Which of 11 crystals of space group P2_1/m has a minimum direct gap of 1.791 eV, within 0.100 eV? The minimum direct gap is calculated with PBEsol in SIESTA, one candidate at a time.

Earlier calculations already give the formation energy of each candidate:

\begin{tabular}{lr}
\hline
candidate & formation energy (eV/atom) \\
\hline
LuScO3 & -3.655 \\
LaLuO3 & -3.598 \\
NaHO & -1.437 \\
LuYO3 & -3.698 \\
LuAlO3 & -3.280 \\
MgSnO2 & -1.830 \\
HfGe2N4 & -0.735 \\
Ge2SnN4 & -0.082 \\
KIO3 & -0.861 \\
Si2GeN4 & -0.971 \\
Sc3AlN4 & -2.089 \\
\hline
\end{tabular}

For crystals of space group P2_1/m, earlier data suggest the formation energy and the minimum direct gap mostly move in opposite directions: a higher formation energy usually means a smaller minimum direct gap. This steers the search.

For the first candidate, LuYO3, the calculated minimum direct gap is 4.157 eV. Above target. Next is NaHO, chosen for its higher formation energy (-1.437 eV/atom), and it gives 2.966 eV. That is too high, so a crystal with a higher formation energy is next: Ge2SnN4, whose formation energy is -0.082 eV/atom. It gives 1.206 eV. A linear estimate from the last two results points to a formation energy of about -0.532 eV/atom. The closest remaining candidate is HfGe2N4 (-0.735 eV/atom), which gives 1.841 eV. This crystal fits the target, and the search ends here.